To find a formation energy of -0.3423 eV/atom, within 0.0300 eV/atom, among 15 crystals that contain cadmium, we evaluate the candidates one at a time with PBE in GPAW 26.7.0. The table below collects the mean nearest-neighbour distance of every candidate, taken from earlier calculations.

```json
[
  {"candidate": "AlTlCdTe4 (I-4)", "mean nearest-neighbour distance (Å)": 2.726},
  {"candidate": "CdGeAs2 (I-42d)", "mean nearest-neighbour distance (Å)": 2.532},
  {"candidate": "Zn2CdS3 (I-4m2)", "mean nearest-neighbour distance (Å)": 2.397},
  {"candidate": "TaCdSe2 (P-6m2)", "mean nearest-neighbour distance (Å)": 2.706},
  {"candidate": "Zr2InCdNi (Cmmm)", "mean nearest-neighbour distance (Å)": 2.684},
  {"candidate": "CdHg5Te6 (C2)", "mean nearest-neighbour distance (Å)": 2.751},
  {"candidate": "MgCdHg2S4 (Pmm2)", "mean nearest-neighbour distance (Å)": 2.525},
  {"candidate": "InCd (Cmmm)", "mean nearest-neighbour distance (Å)": 3.212},
  {"candidate": "Mg4CdTe4S (Imm2)", "mean nearest-neighbour distance (Å)": 2.685},
  {"candidate": "MgZn5Cd2S8 (P3m1)", "mean nearest-neighbour distance (Å)": 2.390},
  {"candidate": "Ba3V2CdO9 (P-3m1)", "mean nearest-neighbour distance (Å)": 2.093},
  {"candidate": "ScCd3Ag4 (Im-3m)", "mean nearest-neighbour distance (Å)": 2.945},
  {"candidate": "Cd4TeSe3 (P3m1)", "mean nearest-neighbour distance (Å)": 2.699},
  {"candidate": "CdSnTe2 (R-3m)", "mean nearest-neighbour distance (Å)": 3.099},
  {"candidate": "CdP2 (Pna2_1)", "mean nearest-neighbour distance (Å)": 2.317}
]
```

The choice follows a trend from earlier results for crystals that contain cadmium: those with a larger mean nearest-neighbour distance mostly have a higher formation energy.

The first candidate is MgZn5Cd2S8, and its formation energy is -0.8354 eV/atom.

The result falls short of the target. We turn to a crystal with a larger mean nearest-neighbour distance, Zr2InCdNi with 2.684 Å, and obtain -0.3223 eV/atom.

This matches the target of -0.3423 eV/atom, and the search stops after two runs.